## The change in volume per atom of silver-doped crystals that contain oxygen: a targeted screening

Among 12 silver-doped crystals that contain oxygen, we seek one whose change in volume per atom equals 1.469 % within 0.100 %, evaluating the candidates one after another with PBEsol in VASP. The distance to the site's neighbours of each candidate is known from earlier calculations and is listed in the following table.

| candidate | crystal structure | defect | mean distance to neighbours (Å) |
|---|---|---|---|
| ZnO | wurtzite | Ag-doped, cell of 36 atoms | 2.204 |
| YZnGaO4 | R3m | Ag-doped, cell of 28 atoms | 2.200 |
| Mg4ZnO5 | C2/m | Ag-doped, cell of 30 atoms | 2.253 |
| AlCuO2 | P6_3/mmc | Ag-doped, cell of 32 atoms | 2.005 |
| Na2SO4 | Fddd | Ag-doped, cell of 28 atoms | 2.482 |
| MgMoO4 | P2/c | Ag-doped, cell of 24 atoms | 2.198 |
| Sr2MgSO6 | Fm-3m | Ag-doped, cell of 40 atoms | 2.191 |
| GeO2 | P4_2/mnm | Ag-doped, cell of 24 atoms | 2.023 |
| MgZnGeSnO6 | R3 | Ag-doped, cell of 40 atoms | 2.248 |
| SiO2 | P4_2/mnm | Ag-doped, cell of 24 atoms | 1.986 |
| MnN2O6 | Pa-3 | Ag-doped, cell of 36 atoms | 2.414 |
| BaLaCuBO5 | P4bm | Ag-doped, cell of 36 atoms | 2.081 |

Previous results for silver-doped crystals that contain oxygen suggest that their change in volume per atom mostly falls as the distance to the site's neighbours rises, being smaller where the distance to the site's neighbours is larger. This relation guided which candidates were tried.

1. The search starts with Ag-doped GeO2, for which the change in volume per atom is 3.025 %.
2. The result is above the target, so Ag-doped MgMoO4, with a larger distance to the site's neighbours of 2.198 Å, is calculated next and gives 2.842 %.
3. With the result too high, the search moves to Ag-doped MnN2O6, whose distance to the site's neighbours of 2.414 Å is larger, and obtains 1.373 %.

This is the crystal that was sought, and the search ends here.